At which share of Mo replaced by Fe does the mean nearest-neighbour distance of Mo (bcc) come to 2.7156 Å, within 0.0100 Å? I used PBEsol calculations in VASP to find out. The answer has to come from runs at 0, 25, 50, 75 and 100 %, as I cannot run at any other setting.

I started at 75 %, which gives 2.4896 Å. That is too low, and one run does not show which way to go, so I made a second run at 25 %. It gives 2.6459 Å. A straight line through the last two runs reaches the target at about 3 %. The nearest setting available is 0 %, which gives 2.7098 Å. I accepted this value, since it lies within the tolerance, and made no further runs.

The table below records every run, in the order in which I performed them.

```json
[
  {"share replaced (%)": 75, "mean nearest-neighbour distance (Å)": 2.4896},
  {"share replaced (%)": 25, "mean nearest-neighbour distance (Å)": 2.6459},
  {"share replaced (%)": 0, "mean nearest-neighbour distance (Å)": 2.7098}
]
```